# Finding the pressure that gives ZnCdO2 (P4/mmm) a chosen lattice parameter a

At what pressure does the lattice parameter a of ZnCdO2 (P4/mmm) come to 3.19 Å, give or take 0.01 Å? This search answers the question with PBEsol calculations run in VASP. Runs are available at 0, 3, 6 and 12 GPa and at no other settings.

We begin at 6 GPa and obtain 3.17 Å. The value obtained so far is too low. Since pressure usually shortens the lattice parameters, the next run uses 0 GPa, which gives 3.21 Å. The linear estimate from the last two runs is about 3.0 GPa. The nearest setting we can use is 3 GPa, and it gives 3.19 Å. The run at 3 GPa gives 3.19 Å, which meets the target of 3.19 Å. The search took three runs.

All runs discussed so far are collected in the following table, in the order they were carried out.

| pressure (GPa) | a (Å) |
|---|---|
| 6 | 3.17 |
| 0 | 3.21 |
| 3 | 3.19 |